We determine the biaxial strain in the (100) plane at which the density of BiSbTe2Se (C2/m) reaches 6.97 g/cm³ within 0.01 g/cm³, using rev-vdW-DF2 calculations in Quantum ESPRESSO. Calculations are available only at the following settings: -0.8, 0, +0.8 and +1.6 %.

The first run, at 0 %, gives 6.94 g/cm³. The result so far is too low. Given that stretching a crystal usually lowers its density, −0.8 % is chosen next and yields 6.98 g/cm³. This lies within the tolerance, and the search ends.